Worked example: which share of P replaced by As yields the wanted mean nearest-neighbour distance for Au4Pb2SbP3 (Cm)

We want the share of P replaced by As at which Au4Pb2SbP3 (Cm) has a mean nearest-neighbour distance of 2.481 Å. A deviation of up to 0.005 Å is acceptable. The calculations use PET-MAD-S 1.6 in UPET. Runs are possible only at the settings 0, 33.3, 66.7 and 100 %.

At 0 %, the calculation gives 2.454 Å. A first result below the target at the outermost setting leaves only one direction open. The search therefore turns to 66.7 % and finds 2.509 Å.

A linear estimate from the last two runs gives about 33 %. The nearest setting we can use is 33.3 %. There the value is 2.481 Å. The tolerance is met. The search took three runs.